# Minimum direct gap of CdH2O2 (P-3m1) as a function of biaxial strain in the (0001) plane

This part of the data set records a search for the biaxial strain in the (0001) plane that brings the minimum direct gap of CdH2O2 (P-3m1) to 2.150 eV, to within 0.005 eV, using calculations with PBE+D3(BJ) in Quantum ESPRESSO 7.5. Calculations in this data set can be run only at -1, 0, +1 and +2 %, and no intermediate settings are available.

At +2 %, the starting point, the calculation yields 2.061 eV.

The search began at one end of the settings, where the result turned out too low. Only one direction was left open after that, and the following run, at 0 %, gave 2.124 eV.

Drawing a straight line through the two most recent results puts the target at about −0.8 %. The closest setting that can be used is −1 %, which gives 2.152 eV.

This is within the tolerance of the target, so the search ended here after three runs.